At which biaxial strain in the (001) plane does the density of AlRu (CsCl type) come to 7.938 g/cm³, within 0.010 g/cm³? We answer this with PBEsol calculations in the unnamed plane-wave code. Only the following settings can be computed: 0, +0.8, +1.6 and +2.4 %.

We start at 0 %. The result is 8.065 g/cm³.

The value so far is too high. We know that stretching a crystal usually lowers its density. The next setting is therefore +0.8 %. It gives 8.000 g/cm³.

The linear estimate from the last two runs is about +1.56 %. We run the nearest setting, +1.6 %. The result is 7.933 g/cm³.

This is close enough. The search is complete after three runs.

Each run described above appears once in the next table. The rows follow the order of the calculations.

\begin{tabular}{lr}
\hline
strain (\%) & density (g/cm³) \\
\hline
0 & 8.065 \\
0.8 & 8.000 \\
1.6 & 7.933 \\
\hline
\end{tabular}